**Searching among crystals with the rock-salt structure for a given shear modulus**

Which of 9 crystals with the rock-salt structure has a shear modulus of 156 GPa, to within 5 GPa? We calculate the shear modulus with AM05 in Quantum ESPRESSO, one candidate at a time.

We start from values of mean nearest-neighbour distance that were already calculated for every candidate:

\begin{tabular}{lr}
\hline
candidate & mean nearest-neighbour distance (Å) \\
\hline
ScSe & 2.699 \\
HfN & 2.250 \\
ScSb & 2.902 \\
TaN & 2.186 \\
TaC & 2.219 \\
ZrN & 2.276 \\
ScS & 2.574 \\
SrO & 2.568 \\
SnTe & 3.150 \\
\hline
\end{tabular}

Earlier results for crystals with the rock-salt structure show that those with a larger mean nearest-neighbour distance mostly have a lower shear modulus. We use this to guide the choice. Starting with HfN, we obtain 169 GPa. Too high, then, and so the next candidate should have a larger mean nearest-neighbour distance. We take ZrN (2.276 Å) and find 159 GPa. That is close enough to the target of 156 GPa, so this crystal is our answer.